## Screening sulfur-doped crystals for a specified maximum gap near the Fermi level

Among 10 sulfur-doped crystals, one with a maximum gap near the Fermi level of 0.83 eV, within 0.09 eV, was to be found. Candidates were calculated one at a time with HSE06 in the unnamed plane-wave code. The table below gives the change in volume per atom for each candidate, as obtained in earlier calculations.

\begin{tabular}{lrrr}
\hline
candidate & crystal structure & defect & change in volume (\%) \\
\hline
MgCu2SiSe4 & Pmn2\_1 & S-doped, cell of 32 atoms & -1.01 \\
CaV2O5 & Pmmn & S-doped, cell of 32 atoms & 3.11 \\
Ca2PtO4 & Pbam & S-doped, cell of 28 atoms & 4.55 \\
SrTiO3 & I4/mcm & S-doped, cell of 40 atoms & 3.33 \\
AuSbTe & C2/c & S-doped, cell of 36 atoms & -0.89 \\
AuO & P2\_1/c & S-doped, cell of 32 atoms & 2.26 \\
TiAl2O5 & Cmcm & S-doped, cell of 48 atoms & 4.59 \\
ScVO4 & I4\_1/amd & S-doped, cell of 36 atoms & 3.59 \\
Ta2VO6 & P4\_2/mnm & S-doped, cell of 36 atoms & 2.85 \\
BaSrCa2Sb2O & I4mm & S-doped, cell of 35 atoms & 2.96 \\
\hline
\end{tabular}

For sulfur-doped crystals, a larger change in volume per atom has been found in earlier results to go mostly with a larger maximum gap near the Fermi level. The choice was guided by this.

First, S-doped AuO was calculated, with a result of 0.98 eV.

Too high a result was obtained, and the next candidate, S-doped AuSbTe, was picked for its smaller change in volume per atom of -0.89 %. Its result is 0.81 eV.

This crystal is therefore the one that was looked for, and the search was ended there.